### Finding the thickness of a film with (111) faces at which SrH2 (fluorite) reaches a given electron affinity

We want to find the thickness of a film with (111) faces that brings the electron affinity of SrH2 (fluorite) to 2.905 eV, with a tolerance of 0.030 eV, using PBEsol calculations in VASP. The calculations were done on structures relaxed beforehand with a separate method, PBE. The setting cannot be varied freely here, because results can be obtained at 6.8, 10.2, 13.5 and 16.9 Å and at no other values.

At 6.8 Å, the starting point, the result is 2.354 eV. The value from the first run, made at an extreme setting, is too low. Because no setting lies further out on that side, the search must turn toward the others, and the next run, with 13.5 Å, gives 2.843 eV. That moved towards the target without reaching it, so the next run goes on to 16.9 Å and yields 2.926 eV. Since this is close enough to the target of 2.905 eV, no further runs are needed.

All of the runs described above appear in the following table, kept in their original order.

| thickness (Å) | electron affinity (eV) |
|---|---|
| 6.8 | 2.354 |
| 13.5 | 2.843 |
| 16.9 | 2.926 |